The candidates are 11 crystals that contain aluminium, and the target is a formation energy of −1.5015 eV/atom, within 0.0600 eV/atom. Calculations with MACE-MPA-0 in MACE treat them one at a time.

The table below lists the volume per atom of every candidate, taken from earlier calculations.

```
candidate   structure  volume per atom (Å³)
TaAlW4Mo2      P4/mmm                 16.01
AlGaAsP            Cm                 22.11
Al4CoNi        P4/nmm                 15.05
Al2In2As3P         Pm                 25.60
Al5GaAs3N3       P3m1                 16.03
AlIn2As3         Imm2                 27.37
AlGa2N3            Cm                 11.36
AlAuO2           P3m1                 13.62
AlAgAs2P2          C2                 21.61
Sc6Al2O         Fm-3m                 19.29
La3YAl4O12      Im-3m                 10.90
```

Within crystals that contain aluminium, those with a larger volume per atom have mostly shown a higher formation energy in earlier results, and the selection follows this rule.

The first candidate is AlAgAs2P2, with a formation energy of −0.0286 eV/atom. The next candidate, AlAuO2, has a smaller volume per atom of 13.62 Å³, chosen because the last result was too high. Its result is −1.5328 eV/atom. This crystal is the one sought, which ends the search after two runs.